A scan over the pressure to reach a wanted band gap for LiInTl2Cl6 (P-3m1)

The question here is at which pressure the band gap of LiInTl2Cl6 (P-3m1) reaches 2.811 eV, within 0.020 eV. We answer it with LDA calculations in GPAW. Before these calculations, all structures had been relaxed with PBE. Runs can be done at 0, 2, 4 and 6 GPa, but not at any setting in between or beyond.

A first calculation at 0 GPa yields 3.289 eV. The first run used the setting at one end of the range, and its value came out too high. That leaves only settings on one side, so the next run uses 4 GPa. It gives 2.867 eV.

Still short of the target in the same direction, we continue to 6 GPa, which gives 2.810 eV. That meets the target of 2.811 eV. The search is complete after three runs.